An estimated Vickers hardness of 3.4 GPa, within 0.1 GPa, is the target for a search among 11 crystals that contain indium. The calculations use MACE-MPA-0 in MACE, one candidate after another.

The bulk modulus of each candidate is known from earlier calculations and is listed below.

| candidate | structure | bulk modulus (GPa) |
|---|---|---|
| Al2InAs3 | P3m1 | 67.17 |
| Ga2In5Sb7 | R3m | 42.70 |
| Al5InAs5P | Cm | 78.36 |
| Al2InN3 | P3m1 | 176.91 |
| GaIn5Sb2As4 | Pm | 46.86 |
| GaIn2Sb2P | I-4m2 | 49.67 |
| AlIn2P3 | I-4m2 | 78.84 |
| AlGaIn2Sb2As2 | Fmm2 | 49.63 |
| GaIn3Sb4 | P-43m | 42.99 |
| GaIn2As2P | I-4m2 | 59.98 |
| GaInP2 | P-4m2 | 74.48 |

Earlier results for crystals that contain indium show that those with a higher bulk modulus mostly have a higher estimated Vickers hardness. This guides the choice among the candidates. First comes GaIn2As2P. Its estimated Vickers hardness is 3.9 GPa. To lower the result, a crystal with a lower bulk modulus is taken: GaIn2Sb2P (49.67 GPa). Its result is 3.3 GPa. Its result meets the target of 3.4 GPa within the tolerance, and the search among the crystals ends.